The question is at which share of Rb replaced by K the longitudinal speed of sound of Rb2NiO2 (I4/mmm) reaches 3.48 km/s, within 0.04 km/s, and SevenNet-0+D3(BJ) calculations in SevenNet are used to find it. We can run the calculation at 0, 25, 50, 75 and 100 % and at no other setting.

At 75 %, the first result is 3.92 km/s. That is too high, and since a single run does not show which way to go, a second run was made at 100 %, giving 4.07 km/s. A linear estimate from the last two results points to roughly 2 %. Running at 0 %, the nearest setting to that, gives 3.24 km/s. Drawing a straight line through the two most recent points puts the target near 29 %, so the next run is at 25 %, the closest setting available, and it yields 3.47 km/s. That is within the tolerance of the target, so the search stops here.